In this search, the setting that changes is the biaxial strain in the (0001) plane, and the goal is an in-plane stress of 4.777 GPa for LaPt5 (P6/mmm), within 1.000 GPa. All runs use PBEsol in VASP 6.6.1. The calculations can only be carried out at a fixed set of settings, namely -3, -1.5, +1.5 and +3 %.

At −1.5 %, the starting point, the result is −5.923 GPa.

The value so far is too low. Since more stretching needs more tensile stress, the next setting to try is +1.5 %, on the side this points to. It gives 4.987 GPa. This result is within the tolerance, which brings the search to an end.